Let's find the biaxial strain in the (11-20) plane at which the volume per atom of ZrRuC (P-62m) hits 13.8 Å³, within 0.1 Å³. We use SIESTA with BLYP for each run. The list of possible settings is short: -2.4, -1.2, 0, +1.2 and +2.4 %. Nothing outside that list can be run.

A first run at 0 % gives 13.4 Å³. Here the physics tells us where to go: stretching a crystal usually gives it more volume. Our value is too low, so we step to +1.2 % and get 13.6 Å³. If we draw a straight line through the last two points, it hits the target near +2.4 %. So we run at +2.4 %, the closest available setting, and get 13.8 Å³. That falls within the tolerance, so we are done.